Search among crystals that contain gallium for a target band gap

To find which of 11 crystals that contain gallium reaches a band gap of 0.38 eV within 0.03 eV, the band gap is calculated for one candidate after another with PBEsol in GPAW with local orbitals. For all candidates, the mean atomic mass is known beforehand:

<table>
<tr><th>candidate</th><th>structure</th><th>mean atomic mass (u)</th></tr>
<tr><td>Ga3InSb4</td><td>Amm2</td><td>101.4</td></tr>
<tr><td>Ti2GaC</td><td>P6_3/mmc</td><td>44.4</td></tr>
<tr><td>Ga3Fe</td><td>P4_2/mnm</td><td>66.3</td></tr>
<tr><td>GaTlBi2</td><td>P4/mmm</td><td>173.0</td></tr>
<tr><td>Ga2Tl2Bi3Sb</td><td>Pm</td><td>162.1</td></tr>
<tr><td>AlGa3Sb4</td><td>P3m1</td><td>90.4</td></tr>
<tr><td>Al3Ga2InAs6</td><td>Cm</td><td>65.4</td></tr>
<tr><td>Al3GaIn4Sb8</td><td>I-4m2</td><td>99.0</td></tr>
<tr><td>GaAgSe2</td><td>Cm</td><td>83.9</td></tr>
<tr><td>Al3GaSbAs3</td><td>Pmm2</td><td>62.1</td></tr>
<tr><td>BaGaSiH</td><td>P3m1</td><td>59.0</td></tr>
</table>

Trend from earlier results, limited to crystals that contain gallium: higher mean atomic mass, mostly smaller band gap. Candidates are picked accordingly.

For Ga3InSb4, the first candidate, the band gap comes out as 0.00 eV. Too low. The next choice is BaGaSiH, whose mean atomic mass is lower at 59.0 u. It yields 0.39 eV. It matches the target of 0.38 eV. Search complete after two runs.